# Which of the crystals that contain aluminium has the wanted band gap?

I have 11 crystals that contain aluminium to choose from and want one with a band gap of 0.42 eV, within 0.06 eV. The band gap is calculated with PBEsol in VASP, candidate by candidate. For every candidate I already know the mean atomic mass, as the following table shows.

| candidate | structure | mean atomic mass (u) |
|---|---|---|
| Li3AlGaInO6 | Cm | 27.36 |
| Al2Ga4SbP5 | Cm | 50.79 |
| Ta5Al2C3 | R-3m | 99.47 |
| AlCuTe2 | R-3m | 86.43 |
| Al4CoPtRu2 | P4/mmm | 70.51 |
| Al2Te3 | R3 | 87.35 |
| TaAl12 | Im-3 | 38.83 |
| Al2GaInS6 | Pm | 43.09 |
| InAlN2 | P-4m2 | 42.45 |
| Al6Sb3As2P | P3m1 | 59.00 |
| Al3In3Sb5P | Pm | 88.77 |

For crystals that contain aluminium, earlier results suggest that the band gap is mostly smaller where the mean atomic mass is higher. I let this guide the search.

I start with InAlN2, whose band gap comes out as 1.11 eV. That is too high, so I turn to a crystal with a higher mean atomic mass: Al6Sb3As2P, whose mean atomic mass is 59.00 u. It gives 0.41 eV. That matches the target of 0.42 eV, and I stop after two runs.